Which of 9 crystals of space group P-42m has a shear modulus of 56.0 GPa, within 2.0 GPa? We calculated the shear modulus for one candidate at a time with PBE in CP2K. The table gives the mean nearest-neighbour distance of each candidate, taken from earlier calculations.

| candidate | mean nearest-neighbour distance (Å) |
|---|---|
| TiSi2Ge4Sn | 2.4826 |
| TaSiGe4Pb2 | 2.5488 |
| Si2Ge5C | 2.2424 |
| YAl2InN4 | 2.0164 |
| AlGaB2P4 | 2.1262 |
| YGa2InN4 | 2.0681 |
| Li2NbAgS4 | 2.3934 |
| AlGa2BP4 | 2.1788 |
| Y2ScAlN4 | 2.0707 |

Going by earlier results for crystals of space group P-42m, candidates with a larger mean nearest-neighbour distance should mostly have a lower shear modulus, so the choice is made on that basis. First up is TaSiGe4Pb2: its shear modulus comes out at 13.5 GPa. The result is below the target, so we moved to AlGa2BP4, whose mean nearest-neighbour distance is smaller at 2.1788 Å. It gives 62.5 GPa. The last two results, taken on a straight line, point to a mean nearest-neighbour distance near 2.2279 Å. Next is Si2Ge5C, closest at 2.2424 Å. It gives 57.2 GPa. So this is the one, and the search is complete after three runs.